I want to find which of 13 crystals of space group I4/mmm that contain nitrogen has a volume per atom of 7.234 Å³, within 0.600 Å³. I calculate the volume per atom for one candidate at a time with PBE in the unnamed code. The table below gives the mean atomic mass of each candidate, which I already had.

```
candidate	mean atomic mass (u)
Ta5N	153.1
Al2B2N	17.9
V3AlN4	29.5
Al2B3N5	15.6
Hf2TaN4	84.9
ZnPb2N2	101.6
NiN2	28.9
Al3BN2	20.0
Zr2MnN2	53.1
Zn2Sn5N	92.3
YAl3N4	28.2
Ca2Sn2N	66.3
La2WN4	74.0
```

I go by a trend among crystals of space group I4/mmm that contain nitrogen: a higher mean atomic mass usually comes with a larger volume per atom. I started with Ca2Sn2N and got 22.337 Å³. To bring the value down I chose Al2B3N5, whose mean atomic mass of 15.6 u is lower. Its result is 6.872 Å³. That matches 7.234 Å³ within tolerance, so I have my crystal.